### Searching films with (110) faces for a wanted electron affinity

Which of 11 films with (110) faces has an electron affinity of 3.91 eV, within 0.10 eV? We calculate the electron affinity with PBE in GPAW 26.7.0, one candidate at a time. We use crystal structures that PBEsol relaxed beforehand.

We know the band gap of each candidate from earlier calculations, and the table shows these values.

```
candidate       crystal structure                     film  band gap (eV)
In2Ge2O7(110)                C2/m                   10.5 Å           1.65
AlCuSe2(110)                I-42d                    7.9 Å           1.37
Li3Sb(110)                  Fm-3m                    4.6 Å           0.53
InN(110)              zinc blende                   10.6 Å           0.44
Si4SbN3O2(110)                  –   9 Å, Sb at the surface           0.68
InSb(110)                       –  12 Å, Sb at the surface           0.62
SiSn(110)             zinc blende         10.6 Å, H-capped           1.05
InTe(110)                    C2/m                    8.3 Å           0.43
NaC(110)                 I4_1/acd                    9.5 Å           3.34
Na2PS3(110)                  C2/m                   11.1 Å           2.86
AlCuTe2(110)                I-42d                    8.5 Å           0.87
```

To choose among the candidates, the search uses what earlier results show for films with (110) faces, namely that a larger band gap mostly comes with a smaller electron affinity.

Starting with Na2PS3(110), we find an electron affinity of 2.12 eV. Too low, so we pick a crystal with a smaller band gap, namely AlCuSe2(110) at 1.37 eV. It yields 3.70 eV. A straight line through the last two results puts the target at a band gap of about 1.17 eV. Among the crystals left, SiSn(110) comes nearest with 1.05 eV, and it gives 3.47 eV. SiSn(110) does not follow the rule of thumb: its result lies further from the target, so more than the band gap matters. Since the value is too low, we choose InSb(110), with a smaller band gap of 0.62 eV. The calculation gives 3.89 eV. With this result, the search has found the crystal it needs.